**Screening crystals that contain iodine for a target maximum zone-centre phonon frequency without LO shift**

We search 10 crystals that contain iodine for a maximum zone-centre phonon frequency without LO shift of 275.2 cm⁻¹, within 20.0 cm⁻¹. One candidate is calculated at a time, with PBE+D3(BJ) in VASP 6.6.1. Each candidate's mean atomic mass is already known. It is listed below.

```
candidate	structure	mean atomic mass (u)
SrPbPI	Pmm2	113.2
GaCuI4	C2/m	106.8
MgI2	CdI2 type	92.7
CaCdI4	P2/m	110.0
HgI2	P4_2/nmc	151.5
SrHI	P4/nmm	71.8
AgI	zinc blende	117.4
BiSbI3Cl3	P3	102.2
LuScI2O2	P4mm	84.3
AgSbI4	P3m1	122.9
```

For crystals that contain iodine, earlier results link the two properties. Those with a higher mean atomic mass mostly have a lower maximum zone-centre phonon frequency without LO shift. The next candidate is chosen on this basis. Candidate 1 is BiSbI3Cl3, with a result of 204.5 cm⁻¹. This is too low. So a crystal with a lower mean atomic mass is next: MgI2, with 92.7 u. It gives 266.5 cm⁻¹. This is the crystal the search looked for.